Using UPET 0.3.1 and PET-OMAD-S, we sought the share of S replaced by Se at which the Poisson's ratio of NaInS2 (R-3m) comes to 0.263, with a tolerance of 0.001. The possible settings are 0, 25, 75 and 100 %, and no others.

A first calculation at 75 % yields 0.254. This falls short of the target, but a single run cannot show the direction. At 100 %, the second run yields 0.262. The target, 0.263, is met within tolerance, and the search ends.